Searching crystals of space group P3m1 that contain carbon for a wanted mean nearest-neighbour distance

We search 14 crystals of space group P3m1 that contain carbon for a mean nearest-neighbour distance of 2.33 Å, within 0.02 Å, and calculate the mean nearest-neighbour distance for one candidate at a time with LDA in SIESTA.

Each candidate comes with a known mean atomic mass, listed in the table below.

| candidate | mean atomic mass (u) |
|---|---|
| SiGe2Sn3C2 | 69.19 |
| Ge3Sn2Pb4C3 | 110.01 |
| SiGe3C2 | 45.00 |
| GePbCO | 76.96 |
| GePb3C2 | 119.71 |
| Ta4Ge3Sn2C3 | 101.26 |
| HfPbSeC | 119.17 |
| ZrTaAlC | 77.79 |
| SiSnPbC | 91.50 |
| TaNbC | 95.29 |
| Ta5MoC3N3 | 89.90 |
| Si3Ge2SnC2 | 46.53 |
| TaBiC2 | 103.49 |
| Si8GeC7 | 23.84 |

Among crystals of space group P3m1 that contain carbon, a higher mean atomic mass mostly goes with a larger mean nearest-neighbour distance, according to earlier results. This guides which candidate I pick next.

The first candidate is TaBiC2, and its mean nearest-neighbour distance is 2.17 Å. Because the result is too low, we move to a higher mean atomic mass and choose GePb3C2 (119.71 u). Its result is 2.37 Å. From a linear estimate based on the last two results, we expect the target near a mean atomic mass of 116.47 u. The nearest remaining candidate is HfPbSeC, at 119.17 u, which yields 2.33 Å. That is close enough to 2.33 Å, and the search ends with this crystal.